Among 10 crystals of three elements, the aim is one with a bulk modulus of 52.3 GPa, give or take 10.0 GPa. The bulk modulus is calculated with PBEsol in the unnamed code for one candidate after another. Each candidate's mean nearest-neighbour distance has been calculated before, and the values are listed below.

```
candidate        mean nearest-neighbour distance (Å)
SiGe3Sn2 (P3m1)                                2.517
WMoC (Pmn2_1)                                  2.096
Ga2HgSe2 (C2/m)                                2.700
ZrSn3Se8 (R-3m)                                2.700
Al6As5P (Cm)                                   2.428
ThMoB4 (Cmmm)                                  2.047
Zr3HfN4 (Pm-3m)                                2.270
Nb3CN (R3m)                                    2.169
HfCuN2 (P3m1)                                  1.997
ZrHf2N4 (R3m)                                  2.109
```

A useful pattern holds for crystals of three elements in earlier results: a larger mean nearest-neighbour distance mostly comes with a lower bulk modulus.

Starting with ZrSn3Se8, the calculation gives 31.9 GPa. Below the target, then. Next in line is SiGe3Sn2, chosen for its smaller mean nearest-neighbour distance of 2.517 Å, and it gives 59.0 GPa. This crystal fits, and the search ends here.